PBE calculations in VASP, one candidate at a time, are used to find which of 11 crystals of space group Immm that contain rhenium reaches a formation energy of -0.014 eV/atom within 0.002 eV/atom. Previously calculated volumes per atom of the candidates are given below.

| candidate | volume per atom (Å³) |
|---|---|
| HoFe10Re2 | 13.1 |
| TbFe10Re2 | 13.1 |
| PrFe6Ni4Re2 | 13.3 |
| ReB4 | 8.5 |
| SmFe10Re2 | 13.3 |
| NdFe10Re2 | 13.4 |
| CrReO4 | 10.5 |
| ErFe10Re2 | 13.0 |
| TmFe10Re2 | 13.0 |
| YFe10Re2 | 13.1 |
| DyFe10Re2 | 13.1 |

Among crystals of space group Immm that contain rhenium, a larger volume per atom has mostly gone with a higher formation energy in earlier results, and this guides the search.

First, ReB4 is calculated: -0.056 eV/atom. Too low. A larger volume per atom is needed, so CrReO4 (volume per atom 10.5 Å³) is calculated, giving -1.716 eV/atom. Against the rule of thumb, the value for CrReO4 moved away from the target. The volume per atom is therefore only a partial guide, and the search proceeds. Since the value lies below the target, we turn to NdFe10Re2, whose volume per atom is larger at 13.4 Å³. It gives 0.003 eV/atom. Too high. A smaller volume per atom is needed, so SmFe10Re2 (volume per atom 13.3 Å³) is calculated, giving -0.014 eV/atom. The search stops here: this is the crystal sought.